**Which biaxial strain in the (001) plane gives VRuO4 (Cmmm) the wanted volume per atom**

At which biaxial strain in the (001) plane does the volume per atom of VRuO4 (Cmmm) reach 10.230 Å³, within 0.020 Å³? This is answered with PBE calculations in Quantum ESPRESSO 7.5. The accessible settings are limited to -1, 0, +1 and +2 %, and no intermediate values can be run.

The search starts at +2 %, which gives 10.466 Å³.

At this stage the value is too high. Given that stretching a crystal usually gives it more volume, 0 % is the setting to try next, and it gives 10.231 Å³. That result lies within the tolerance, so the search stops here after two runs.